Calculations with r2SCAN in the unnamed plane-wave code determine which isotropic strain brings the volume per atom of Zr (hcp) to 21.76 Å³, within 0.10 Å³. For this search, runs are limited to -3, -2.5, -2, -1.5, -1, -0.5 and 0 %.

The first run, at −3 %, gives 21.46 Å³. With the result too low, the search turns to the side indicated by physics: a stretched lattice has more volume per atom. Accordingly, −2 % is run next and returns 22.13 Å³. By a linear estimate through the last two points, the target lies at about −2.55 %. The next run uses −2.5 % and yields 21.79 Å³. The result matches 21.76 Å³ within the tolerance. The search ends here.